At which pressure does the density of NbN (NiAs type) reach 8.77 g/cm³, within 0.02 g/cm³? To answer this, we ran PBE calculations in VASP. The available runs cover 0, 5, 10, 15 and 20 GPa, and nothing in between or beyond.

The first run, at 0 GPa, gives 8.29 g/cm³. The value so far is too low. Since pressure raises the density, the next setting to try is 5 GPa, which gives 8.41 g/cm³. Going by a straight line through the last two runs, the target should be at about 20.0 GPa. Running at the nearest setting, 20 GPa, gives 8.76 g/cm³. That is within the tolerance, so the search stops here.